The question was which of 13 crystals that contain lanthanum had a band gap of 1.83 eV, within 0.20 eV. We calculated the band gap one candidate at a time, with PBE in GPAW 26.7.0. The geometries came from an earlier relaxation with r2SCAN. For each candidate, the mean atomic mass was known in advance. The table gives it.

```
candidate           mean atomic mass (u)
La2SnPbO6 (P4/mmm)                 69.97
LaAl2Ge2 (P-3m1)                   67.63
LaScTaNbO8 (I-4)                   48.81
LaGe2 (I4/mmm)                     94.72
LaTaPb2O6 (C2/m)                   83.03
NaLaZr2O6 (Fm-3m)                  44.03
LaY2AlO6 (Cmc2_1)                  43.97
LaScAlN3 (P3m1)                    42.14
LaCl3 (P6_3/m)                     61.31
LaYH6O6 (P-6)                      23.56
NaLaHf2O6 (Imm2)                   61.49
LaYGe4 (P6/mmm)                    86.39
La9Pd4Pt2 (P1)                    137.74
```

The choice followed earlier results for crystals that contain lanthanum. In these, the band gap was mostly smaller where the mean atomic mass was higher. First came NaLaZr2O6. Its band gap was 2.60 eV. Above the target. A crystal with a higher mean atomic mass was needed. We took LaCl3 (61.31 u), which gave 3.82 eV. The result for LaCl3 moved away from the target. This went against the rule of thumb. So mean atomic mass was not all that counted. The search went on. Since that is too high, we pick a crystal with a higher mean atomic mass, namely LaGe2 at 94.72 u. It gives 0.00 eV. A linear estimate placed the target at a mean atomic mass of about 78.71 u. Among the remaining crystals, LaTaPb2O6 was closest at 83.03 u. It came out at 1.95 eV. The crystal matched the target. We stopped here.